Which of 8 crystals of space group Pm-3m has a density of 5.99 g/cm³, within 0.40 g/cm³? The density is calculated with PBE in VASP 6.6.1, one candidate at a time. Each candidate's mean atomic mass is already available. Here they are.

| candidate | mean atomic mass (u) |
|---|---|
| YZn3Hg | 97 |
| Si6As | 35 |
| K3TeH | 49 |
| Be3Ga2 | 33 |
| Pt3WTe | 179 |
| Ga3RuMo | 81 |
| Ta3N4 | 86 |
| Cd4Se3 | 98 |

In earlier results for crystals of space group Pm-3m, a higher density mostly came with a higher mean atomic mass, so the mean atomic mass serves as a guide.

For the first candidate, Pt3WTe, the calculated density is 12.85 g/cm³.

Too high, so the next pick has a lower mean atomic mass. That is Cd4Se3, at 98 u, and it comes out at 6.18 g/cm³.

This crystal meets the target, so the search is done.